Selection among crystals that contain germanium by band gap

Among 9 crystals that contain germanium, which one has a band gap of 3.579 eV, to within 0.100 eV? Candidates are calculated one after the other with mBJ in VASP 6.6.1. The crystal structures used in these calculations had previously been relaxed with r2SCAN.

For all candidates, the mean atomic mass is available in advance. The values are as follows.

| candidate | mean atomic mass (u) |
|---|---|
| Cd2SiGeO6 (P2_1/c) | 42 |
| GeN2 (Pa-3) | 34 |
| SiGe (wurtzite) | 50 |
| HfGe2SnO8 (I-4) | 48 |
| CaGeO3 (Pnma) | 32 |
| GeSn3Se4 (Imma) | 93 |
| LuGe3H3O6 (R3m) | 38 |
| ZrSiGe2O6 (Pmm2) | 36 |
| Ge2Sb2Te3Se2 (Cm) | 103 |

Among crystals that contain germanium, a higher mean atomic mass has mostly been found together with a smaller band gap in earlier results, and the search is directed accordingly.

SiGe is taken as the first candidate. The calculated band gap is 1.076 eV. Being below the target, this result points to a crystal with a lower mean atomic mass. CaGeO3, whose mean atomic mass is 32 u, gives 3.599 eV. The value agrees with the target of 3.579 eV within the tolerance, so this crystal is the one being looked for.